Screening crystals of space group Pm-3m for a target shear modulus

Target: a shear modulus of 149.49 GPa, within 6.00 GPa. Candidates: 13 crystals of space group Pm-3m. Method: PET-MAD-S 1.6 in UPET, one candidate at a time.

Below is the mean nearest-neighbour distance for each candidate. These values come from earlier calculations.

| candidate | mean nearest-neighbour distance (Å) |
|---|---|
| Ta3WC4 | 2.2160 |
| Zr3TaC4 | 2.3231 |
| Ti4BN3 | 2.1512 |
| Sc3SnC | 2.4478 |
| Sc3CdC | 2.4511 |
| Hf3TaC4 | 2.2941 |
| Y3GaP4 | 2.8095 |
| ThY3N4 | 2.4887 |
| Ca3SnTe4 | 3.1871 |
| BaSr3F8 | 2.5368 |
| Hg3NF3 | 2.4092 |
| Hf4CN3 | 2.2798 |
| Mg3GaAs | 2.7013 |

Among crystals of space group Pm-3m, a larger mean nearest-neighbour distance mostly goes with a lower shear modulus. Earlier results show this, and the search uses it.

Candidate 1 is Sc3SnC, with a result of 75.30 GPa. Too low. We pick a candidate with a smaller mean nearest-neighbour distance, Ti4BN3 (2.1512 Å). The result is 175.00 GPa. The last two results give a linear estimate: a mean nearest-neighbour distance of about 2.2271 Å. Of the candidates left, Ta3WC4 is closest, at 2.2160 Å. It gives 153.40 GPa. This crystal is the match. The search took three runs.